Effect of biaxial strain in the (010) plane on the effective electron mass of SbI3Cl8 (P-1)

To find the biaxial strain in the (010) plane that gives SbI3Cl8 (P-1) an effective electron mass of 1.86 mₑ (within 0.01 mₑ), we ran a series of r2SCAN+D3(BJ) calculations in VASP. Only the settings -4.5, -3, -1.5 and 0 % can be used here, so any value in between has to be judged from these runs.

At 0 %, the result is 2.06 mₑ. Starting from an extreme setting, the first result was too high. Settings on that side are exhausted by definition, so we move inward to -3 %. The result there is 1.93 mₑ.

A straight line through the last two runs reaches the target at about -4.6 %. The nearest available setting is -4.5 %, which gives 1.86 mₑ. This falls inside the tolerance, so no further runs are needed. In total the search took three runs.

The table below lists all runs described above, in the order in which they were made.

| strain (%) | electron mass (mₑ) |
|---|---|
| 0 | 2.06 |
| -3 | 1.93 |
| -4.5 | 1.86 |